The volume per atom of MnFe4Co3 (Pm) as a function of strain along [001] under uniaxial stress

For MnFe4Co3 (Pm), the task is to locate the strain along [001] under uniaxial stress that gives a volume per atom of 11.42 Å³, with a tolerance of 0.01 Å³. The runs are done with PET-OMat-S in UPET. The calculations can only be run at the following settings: -1.5, -1, -0.5 and 0 %.

We start at 0 % and obtain 11.48 Å³.

As stretching a crystal usually gives it more volume, and the present value is too high, the search moves towards -1 %. With this setting we obtain 11.42 Å³.

This is within the tolerance of the target, so the search ends here.